**Finding the pressure that gives ScTaV2Re2 (Imm2) a chosen mean nearest-neighbour distance**

The aim here is to find the pressure at which the mean nearest-neighbour distance of ScTaV2Re2 (Imm2) reaches 2.6451 Å, to within 0.0020 Å. This was done with calculations using PBEsol in VASP. The calculations were limited to the settings 0, 4, 8 and 12 GPa. Any answer therefore refers to one of these values rather than to a point in between.

The first run, at 0 GPa, gives 2.6901 Å. It is known that pressure usually brings the atoms closer together. As the result up to this point was too high, this pointed towards 8 GPa, which gave 2.6591 Å.

A linear estimate based on the last two runs gives about 11.6 GPa. The nearest available setting is 12 GPa, and there the result is 2.6451 Å. As this falls within the tolerance, no further runs were needed.